# Screening crystals of two elements by static permittivity

Which of 14 crystals of two elements has a static permittivity of 6.68, within 0.50? We calculated the static permittivity for one candidate at a time with PBEsol in Quantum ESPRESSO.

Earlier calculations give the band gap of each candidate:

```json
[
  {"candidate": "Be2C", "structure": "antifluorite", "band gap (eV)": 1.076},
  {"candidate": "LiN3", "structure": "R-3m", "band gap (eV)": 3.614},
  {"candidate": "K2Se", "structure": "antifluorite", "band gap (eV)": 2.129},
  {"candidate": "NaO", "structure": "P6_3/mmc", "band gap (eV)": 1.786},
  {"candidate": "InF3", "structure": "R-3c", "band gap (eV)": 4.206},
  {"candidate": "SrCl2", "structure": "fluorite", "band gap (eV)": 5.257},
  {"candidate": "MgSe2", "structure": "Pa-3", "band gap (eV)": 1.612},
  {"candidate": "KBr", "structure": "zinc blende", "band gap (eV)": 4.351},
  {"candidate": "SiC", "structure": "wurtzite", "band gap (eV)": 2.126},
  {"candidate": "SiO2", "structure": "C2", "band gap (eV)": 5.763},
  {"candidate": "SbO2", "structure": "C2/c", "band gap (eV)": 2.216},
  {"candidate": "Rb2Te", "structure": "antifluorite", "band gap (eV)": 1.899},
  {"candidate": "KH", "structure": "rock salt", "band gap (eV)": 3.249},
  {"candidate": "Ca3P2", "structure": "P-3m1", "band gap (eV)": 0.873}
]
```

Earlier results for crystals of two elements suggest that the static permittivity is mostly lower where the band gap is larger, and the search uses this as a guide. Starting with Rb2Te, we obtain 5.99. Below the target, hence a smaller band gap: MgSe2, with 1.612 eV, gives 11.38. Too high. A larger band gap should help, so NaO (1.786 eV) comes next, giving 6.92. This meets the target of 6.68, so it is the crystal in question.